The aim is to find the biaxial strain in the (001) plane at which the strain normal to the plane of BaSrTi2O6 (Imm2) comes to −0.63 %, within 0.07 %. Calculations with PBEsol in ABINIT are used for this. Only the settings -1.5, -0.75, +0.75 and +1.5 % are available for runs.

A first run is made at −0.75 %. It gives 0.47 %. As a crystal that is stretched in a plane usually gets thinner across it, and the present result is too high, the setting +0.75 % lies on the appropriate side. Its run gives −0.41 %. Moving in the same direction, the next run is made at +1.5 %, since the last step fell short. The result is −0.78 %. Since +0.75 % and +1.5 % are neighbours among the available settings and bracket the target of −0.63 % without either meeting the tolerance, no suitable setting exists. The better of the pair is +1.5 %, which gives −0.78 %. A linear fit between the two results puts the crossing at about +1.20 %.